### Searching crystals of space group I-42m for a set volume per atom

Of 9 crystals of space group I-42m, we looked for one with a volume per atom of 14.4 Å³ to within 0.2 Å³, calculating the volume per atom with MACE-MPA-0 in MACE 0.3.16 for one candidate at a time. The table gives the mean atomic mass of each candidate, known in advance.

| candidate | mean atomic mass (u) |
|---|---|
| LaTi2O6 | 36.74 |
| MgHfAl2O6 | 35.28 |
| TiAl2PbO6 | 40.50 |
| BaSrZr2O6 | 50.34 |
| SrHfAl2O6 | 41.61 |
| LaYSc2O6 | 41.37 |
| ZnCdSn2Sb4 | 112.78 |
| CaHfAl2O6 | 36.85 |
| SrTiAl2O6 | 28.54 |

In earlier results for crystals of space group I-42m, the volume per atom was mostly larger when the mean atomic mass was higher. The candidates were chosen with this in mind.

For the first candidate, MgHfAl2O6, the volume per atom came out as 9.7 Å³.

The result was below the target, so BaSrZr2O6 came next, at a higher mean atomic mass of 50.34 u. It gave 14.9 Å³.

Following a straight line through the last two points to a mean atomic mass of about 48.89 u, we chose SrHfAl2O6 (41.61 u). The result was 10.4 Å³.

The results from three runs and the search rule narrowed the mean atomic mass of the wanted crystal to between 41.61 u and 50.34 u. No untried candidate fell inside those bounds, so the search ended without a find. The closest value obtained was 14.9 Å³, for BaSrZr2O6.